Candidates: 8 crystals that contain nickel. Wanted: a degree of spin polarisation near the Fermi level of 92.34 %, allowing 3.00 %. Each is calculated in turn with WC in Elk 10.4.9. These calculations use geometries relaxed earlier with PBEsol. The table gives the mean atomic mass of every candidate, already known before the search.

| candidate | structure | mean atomic mass (u) |
|---|---|---|
| DyNiSb | half-Heusler | 114.3 |
| FeNi | P4/mmm | 57.3 |
| Co2NiSn | P4/mmm | 73.8 |
| Fe2Ni | antifluorite | 56.8 |
| CoNiSi | half-Heusler | 48.6 |
| ZnNi3 | Cu3Au type | 60.4 |
| ErNiSb | half-Heusler | 115.9 |
| MnNi2Si | Heusler | 50.1 |

Past results for crystals that contain nickel: where the mean atomic mass is higher, the degree of spin polarisation near the Fermi level is mostly higher too. Choosing candidates on that basis.

First candidate: ZnNi3, degree of spin polarisation near the Fermi level 37.64 %. Going to a higher mean atomic mass because the value is too low: ErNiSb, mean atomic mass 115.9 u, result 93.02 %. This is the crystal sought (target 92.34 %). Search stopped after two runs.